Aim: the biaxial strain in the (0001) plane that brings the band gap of Si3GeC4 (P3m1) to 2.826 eV, within 0.004 eV. Method: HSE06@PBE in GPAW 26.7.0. All structures used here had first been relaxed with PBEsol. The protocol allows runs at -1.5, -1, -0.5 and 0 % and at no other settings.

I start at 0 %. The result is 2.918 eV. -1 % is my second choice: the first run sat at one end of the available settings and returned a value that was too high, so the remaining options all lie on one side. The run with -1 % gives 2.862 eV. A straight line through the last two runs reaches the target at about -1.64 %. The nearest available setting is -1.5 %, which gives 2.829 eV. That meets the target of 2.826 eV within the tolerance, and the search ends after three runs.

Below, the runs described in this protocol are given in the order in which I made them.

```
strain (%)	band gap (eV)
0	2.918
-1	2.862
-1.5	2.829
```